The question here is at which share of Cl replaced by F the mean nearest-neighbour distance of KCl (rock salt) comes to 2.948 Å, to within 0.020 Å. Calculations with PBEsol in VASP 6.6.1 are used to find it. The settings open to us are limited to 0, 25, 50, 75 and 100 %, so only these can be considered.

We begin at 25 %, which gives 3.047 Å. The value is above the target. With only one run we cannot yet tell the direction, so we try 75 % next, which gives 2.826 Å. A linear estimate from the last two runs points to about 47 %. The nearest setting we can use is 50 %, and it gives 2.950 Å. The result is within the tolerance of the target value, so no further runs are needed. In total the search took three runs.